Target for ZrHf3O8 (R-3m): minimum direct gap of 3.66 eV, tolerance 0.01 eV. The setting varied is pressure. Calculations use LDA in SIESTA. Structures were relaxed beforehand with r2SCAN. Runs are possible only at 0, 5, 10 and 15 GPa.

The starting run, at 0 GPa, yields 3.55 eV. Too low on the first run, which already used an extreme setting. The search can only continue on the opposite side. 5 GPa gives 3.61 eV. The last two runs put the target at about 9.2 GPa on a straight line. The closest setting, 10 GPa, gives 3.66 eV. This is within tolerance of the target, so the search ends.